Calculations with PET-OMAD-S+D3(BJ), done in UPET, are used to find the strain along [0001] under uniaxial stress at which the volume per atom of WMoTe2S2 (P-6m2) comes to 19.341 Å³, within a tolerance of 0.010 Å³. For reference, the available settings are -1, -0.5, 0, +0.5 and +1 %, and no others.

Starting at +0.5 %, the calculation gives 19.411 Å³. So far the result is too high, and stretching a crystal usually gives it more volume. The search therefore continues with -0.5 %, and the value becomes 19.267 Å³. A linear estimate from the last two runs puts the target near +0.01 %. The closest setting that can be used is 0 %, and it gives 19.335 Å³. This lies within the tolerance, so the search ends after three runs.